### Tuning the volume per atom of Si7Ge3C4 (R3m) through the pressure

For Si7Ge3C4 (R3m), the pressure is to be found at which the volume per atom comes to 14.28 Å³, with a tolerance of 0.01 Å³. The runs are done with rev-vdW-DF2 in VASP. The runs are restricted to 0, 0.5, 1 and 1.5 GPa.

The search is started at 0 GPa, where 14.36 Å³ results. It is known that pressure lowers the volume per atom. With the current value too high, the search was therefore moved to 1 GPa, which gave 14.16 Å³.

The last two runs are joined by a straight line, which meets the target at about 0.40 GPa. The nearest setting, 0.5 GPa, gives 14.28 Å³. The result lies close enough to the target, and no further runs are needed. In total, three runs were made.